### Screening films with (11-20) faces by electron affinity

The question was which of 11 films with (11-20) faces reaches an electron affinity of 4.81 eV within 0.08 eV, and we answered it by calculating one candidate at a time with PBE in GPAW 26.7.0.

Earlier calculations give the band gap of each candidate, listed below.

```
candidate	crystal structure	film	band gap (eV)
Be2Cd2TeS3(11-20)	P3m1	9.8 Å	1.39
SiC(11-20)	P-6m2	10.8 Å	0.68
NaBiTeSe(11-20)	R3m	8.7 Å	1.38
Na3BrCl2(11-20)	P-6m2	8.0 Å	4.24
YCuTeO(11-20)	P3m1	6.0 Å	1.43
CdSnS3(11-20)	R-3	9.9 Å	1.23
CaGa2GeTe(11-20)	P6_3mc	8.5 Å	0.29
GeSn2Te2Se(11-20)	P3m1	8.7 Å	0.72
Cs2GaAgCl6(11-20)	P-3m1	14.8 Å	2.25
ScInN2(11-20)	–	7 Å, Sc at the surface	1.33
MgSnN2(11-20)	P3m1	5.2 Å	0.29
```

In earlier results for films with (11-20) faces, the electron affinity was mostly smaller where the band gap was larger. The search uses this as a guide.

We started with NaBiTeSe(11-20), which gives 3.50 eV. As this falls short of the target, we moved to MgSnN2(11-20), a crystal with a smaller band gap (0.29 eV), which gives 4.82 eV. This is within the tolerance, so the crystal sought has been found after two runs.